We look for a crystal among 11 crystals that contain niobium with a transverse speed of sound of 2.51 km/s, to within 0.05 km/s. Each candidate is calculated separately, using PBEsol in the unnamed code. The following table gives the mean nearest-neighbour distance for each candidate, as obtained in earlier calculations.

```
candidate	structure	mean nearest-neighbour distance (Å)
Nb2RuC	P6_3/mmc	2.3096
NbMoSi	Fmmm	2.5575
NbV5CoRh	Pmm2	2.4021
NbC	zinc blende	2.0786
NbPt2Mo5	P-4m2	2.5625
NbCu2Ir	P4/mmm	2.6203
TiNb2Mo3	P4/mmm	2.7436
TaNbSi2	Immm	2.5807
Ta2NbGe3	P-3m1	2.5970
Nb2SiC	P-6m2	2.3539
Nb3WO8	C2/m	1.9976
```

The search is guided by a trend seen in earlier results for crystals that contain niobium. Those with a larger mean nearest-neighbour distance mostly have a lower transverse speed of sound.

We start with Nb2RuC, which gives 3.07 km/s. The target lies below this result, so the search continues with NbMoSi, which has a larger mean nearest-neighbour distance of 2.5575 Å. It yields 3.74 km/s. Here the rule of thumb fails: the result for NbMoSi lies further from the target. The mean nearest-neighbour distance is only part of the picture, and the search continues. Since the value is too high, we pick TiNb2Mo3, whose mean nearest-neighbour distance is larger at 2.7436 Å. The calculation gives 2.39 km/s. The target lies above this result, so the search continues with Ta2NbGe3, which has a smaller mean nearest-neighbour distance of 2.5970 Å. It yields 2.53 km/s. That settles it after four runs: this crystal is the one we were looking for.